## The shear strain between [0001] and [1-100] needed for a target band gap in GaN (wurtzite)

We want the shear strain between [0001] and [1-100] at which GaN (wurtzite) has a band gap of 1.86 eV, to within 0.01 eV. To find it we run PBEsol+D3 in SIESTA at several settings. Calculations can be done at 0, +1.5, +3 and +4.5 %, and at no other setting.

Starting point: 0 %, which gives 1.97 eV. The first run sat at one end of the available range and came out too high, so only settings on one side remain. The next run uses +1.5 % and gives 1.95 eV. We moved in the right direction, just not far enough. The next run is at +4.5 %, further on, and gives 1.86 eV. That is close enough to 1.86 eV to count, so the search ends after three runs.

For reference, here are all the runs from this entry, in the order they were done.

| strain (%) | band gap (eV) |
|---|---|
| 0 | 1.97 |
| 1.5 | 1.95 |
| 4.5 | 1.86 |